We want to find the biaxial strain in its plane at which W2SeS3 (single layer) has a film height of 3.305 Å, to within 0.004 Å, using PET-OMAD-S in UPET 0.3.1. Only the settings -2, -1, 0, +1 and +2 % are available for runs, so the search is limited to these.

At +2 %, the first calculation yields 3.241 Å.

Since the extreme setting we began with gave a value that was too low, the search could only proceed in one direction. Running +1 % next gave 3.262 Å.

From a straight line through the previous two points, the target should lie at roughly -1.0 %. Running at the nearest setting, -1 %, gives 3.305 Å.

That is close enough to the target of 3.305 Å, and no further runs are needed.